Target: formation energy of GaCuSe2 (I-42d) equal to −0.623 eV/atom, within 0.008 eV/atom. The share of Se replaced by S needed is found from PBEsol calculations in the unnamed code. Runs are possible only at the following settings: 0, 25, 50, 75 and 100 %.

Run 1, at 0 %: −0.457 eV/atom.
25 % was chosen next, because the first run, made at one end of the range, had given a value that was too high and left settings on only one side. It gave −0.495 eV/atom.
Right direction, too short a step. A run further on, at 75 %, gives −0.578 eV/atom.
The last step went the right way but not far enough, so 100 % is tried next. It gives −0.624 eV/atom.
This is within the tolerance, and the search ends.
The interpolated setting for −0.623 eV/atom is about 99.5 %.